This section seeks, among 10 films with (110) faces, a crystal whose density of states near the Fermi level equals 0.39 states/eV per atom to within 0.03 states/eV per atom, with each candidate calculated in turn using r2SCAN as implemented in VASP.

Earlier calculations have already provided the mean nearest-neighbour distance for every candidate, and these values are collected below.

| candidate | crystal structure | film | mean nearest-neighbour distance (Å) |
|---|---|---|---|
| MgIr2Si(110) | Heusler | 8.4 Å | 2.5269 |
| WMoSi4(110) | P4/mmm | 9.0 Å | 2.5305 |
| TiVCN(110) | P4/mmm | 8.3 Å | 2.0083 |
| ZnRu2Ge(110) | P4/mmm | 6.3 Å | 2.5424 |
| TaNbRu2(110) | P4/mmm | 4.3 Å | 2.6167 |
| PdPt(110) | P4/mmm | 13.6 Å | 2.7364 |
| Nb2Mo3(110) | I4/mmm | 4.5 Å | 2.5740 |
| TiPtGe2(110) | Pmc2_1 | 8.9 Å | 2.5107 |
| HfTiCN(110) | P4/mmm | 4.4 Å | 2.1284 |
| Hf2Ni3Si4(110) | Cmce | 9.6 Å | 2.3691 |

Earlier results for films with (110) faces show that those with a larger mean nearest-neighbour distance mostly have a higher density of states near the Fermi level, and this trend guides the choice of candidates.

The search opens with PdPt(110), for which the density of states near the Fermi level comes to 1.77 states/eV per atom. Because the value exceeds the target, HfTiCN(110) is tried next, since its mean nearest-neighbour distance of 2.1284 Å is smaller. It returns 0.31 states/eV per atom. This falls short of the target, and the search therefore turns to a crystal with a larger mean nearest-neighbour distance, namely Hf2Ni3Si4(110) (2.3691 Å). Its result is 0.40 states/eV per atom. This crystal is therefore the one that was sought, and the search ends here.